The biaxial strain in the (100) plane at which AlGaIn2O6 (Cm) has a volume per atom of 12.24 Å³ (tolerance 0.01 Å³) is determined from a series of PBE calculations with VASP 6.6.1. Calculations are available only at -0.5, 0, +0.5 and +1 %.

At +1 %, the calculation yields 12.32 Å³.
The result is too high. The next setting, 0 %, was taken on the side indicated by the fact that stretching a crystal usually gives it more volume. It gave 12.20 Å³.
The straight line through the previous two results meets the target at roughly +0.33 %, so the next run is at +0.5 %, the closest setting available. It gives 12.26 Å³.
The search ends without a match. Settings 0 % and +0.5 % are neighbours and their results enclose 12.24 Å³, yet both fall outside the tolerance. Closest: +0.5 %, 12.26 Å³. Interpolated setting for the target: about +0.33 %.